## Selecting a crystal by effective electron mass among crystals that contain arsenic

We seek, among 8 crystals that contain arsenic, one whose effective electron mass is 0.16 mₑ within 0.01 mₑ, calculating the effective electron mass of one candidate at a time with SG4 in VASP 6.6.1.

The table lists the band gap of each candidate as obtained in earlier calculations.

```
candidate            band gap (eV)
MgGeAs2 (I-42d)               0.71
Al6As5N (P31m)                0.66
Al2AsN (Cm)                   1.24
AlAs (wurtzite)               1.56
Al4GaSb2As3 (I-4m2)           0.58
Al6AsN5 (P31m)                2.69
Al2SbAs (R3m)                 0.39
Al4GaAs3N2 (I-4m2)            0.97
```

Trend for crystals that contain arsenic from earlier results: larger band gap, mostly larger effective electron mass. The candidates are chosen accordingly. Run 1, MgGeAs2: 0.07 mₑ. Too low, so a crystal with a larger band gap is next: Al2AsN, with band gap 1.24 eV. It gives 0.19 mₑ. The linear estimate for the band gap is about 1.11 eV, and of the remaining candidates Al4GaAs3N2 comes nearest, with 0.97 eV. It gives 0.16 mₑ. This meets the target of 0.16 mₑ, so the search ends with this crystal.